Which of the crystals that contain aluminium has the wanted effective hole mass

The effective hole mass is to be 1.572 mₑ, within 0.010 mₑ, for one of 10 crystals that contain aluminium. Candidates are calculated singly with r2SCAN, using the unnamed plane-wave code. Earlier calculations give the minimum direct gap of each candidate, listed below.

```
candidate   structure  minimum direct gap (eV)
Y4AlGaAs6        P3m1                    0.787
AlGa4Sb5          R3m                    0.539
Al7As6P            R3                    2.369
Y2AlN3           C2/m                    1.048
AlGa2Sb2As     C222_1                    0.788
Al4SbAs3        P-43m                    1.106
Al2In2BiP3       Amm2                    0.439
ScAlIn2O6          R3                    3.680
ScAl2GaN4      P4/mmm                    1.226
AlGa5N6            R3                    2.748
```

In earlier results for crystals that contain aluminium, the minimum direct gap and effective hole mass mostly rise together, a larger minimum direct gap going with a larger effective hole mass. This shapes the choice.

First, Al4SbAs3: 0.239 mₑ. Too low, so ScAlIn2O6 is tried next, with its larger minimum direct gap of 3.680 eV. Result: 1.577 mₑ. This crystal therefore meets the requirement, which ends the search.